### Target minimum optical phonon frequency of ZnAgPt2 (Pmmm): determination of the biaxial strain in the (100) plane

Target: a minimum optical phonon frequency of 82.41 cm⁻¹ for ZnAgPt2 (Pmmm), within 0.70 cm⁻¹, set by biaxial strain in the (100) plane. Runs use PBEsol in VASP. The accessible settings are limited to -2, -1, 0, +1 and +2 %.

The first run, at +1 %, gives 72.48 cm⁻¹.

Since the result is too low and the direction is not yet known, a second run at +2 % follows, giving 69.26 cm⁻¹.

A straight line through the last two runs reaches the target at about -2.1 %. The nearest available setting, -2 %, gives 82.41 cm⁻¹.

This meets the target within the tolerance, and no further runs are needed.